Our task is to find the strain along [1-100] under uniaxial stress that brings the volume per atom of Al10WMo (P312) to 14.983 Å³, within 0.008 Å³. Each trial is a calculation with PET-MAD-S 1.6, run in UPET. The available settings are limited to -1, -0.5, 0, +0.5 and +1 %. Other settings cannot be computed.

We start at 0 %. The result is 15.064 Å³. Here the result is too high. Since stretching a crystal usually gives it more volume, we can tell where to look rather than guess. The next run uses -0.5 %, and it yields 15.023 Å³. The last two runs define a straight line. It meets the target at about -0.99 %, so we take the nearest setting, -1 %. The result is 14.980 Å³. We are now within the tolerance, and the search is complete.